Data on ScAgSe2 (P-3m1): minimum direct gap versus biaxial strain in the (0001) plane

This section follows a search for the biaxial strain in the (0001) plane that brings the minimum direct gap of ScAgSe2 (P-3m1) to 2.29 eV, with a tolerance of 0.01 eV, based on B3LYP runs in PySCF. The calculations start from structures that had already been relaxed with PBEsol. Runs are available at -0.75, 0, +0.75 and +1.5 % and at no other settings, which means the setting in question can only be one of these.

At 0 %, the first value obtained is 2.22 eV. Since the value is too low and one run cannot indicate the direction, a second calculation is carried out at +1.5 %, with a result of 2.29 eV. Since the value is within the tolerance, the search ends at this run, having used two runs in total.